At which pressure does the minimum direct gap of MgZn5S6 (Cm) come to 2.318 eV, within 0.020 eV? This is answered with PBE in VASP. Runs are available only at 0, 2, 4, 6 and 8 GPa.

The first run, at 0 GPa, gives 2.204 eV. Too low a result at the end of the range leaves only one direction open. The first run gave such a result. The next run therefore uses 2 GPa. It yields 2.326 eV.

That is within the tolerance, so no further run is needed. Between the runs, an interpolation gives 1.87 GPa as the setting for exactly 2.318 eV.